Which of 11 crystals that contain antimony has a density of 4.88 g/cm³, within 0.03 g/cm³? To find out, the density is calculated for one candidate at a time with WC in GPAW. The following table gives the known mean atomic mass of each candidate.

```
candidate	structure	mean atomic mass (u)
In3Sb2As	I-4m2	110
AlGa2SbN2	P3m1	53
In3SbAs2	P3m1	103
GaAlSb2	P3m1	85
In2SbP	P4/mmm	96
AlGa2SbP2	P3m1	58
In3Sb2P	I-4m2	103
AlGa2SbAs2	P3m1	73
Ga4SbAs3	P-43m	78
GaSb	wurtzite	96
In4SbP3	P-43m	84
```

Since earlier results for crystals that contain antimony show that a higher mean atomic mass mostly goes with a higher density, the mean atomic mass of each candidate serves as a guide in choosing which one to try.

Our first calculation is for In2SbP, and it returns a density of 6.58 g/cm³.

That result is too high, so a crystal with a lower mean atomic mass comes next: AlGa2SbP2, whose mean atomic mass is 58 u. It gives 4.20 g/cm³.

Drawing a straight line through the two latest results, we expect the target near a mean atomic mass of 69 u. The closest remaining candidate is AlGa2SbAs2 (73 u), which yields 4.88 g/cm³.

Because this result meets the target of 4.88 g/cm³ within the tolerance, this crystal is the one the search was after.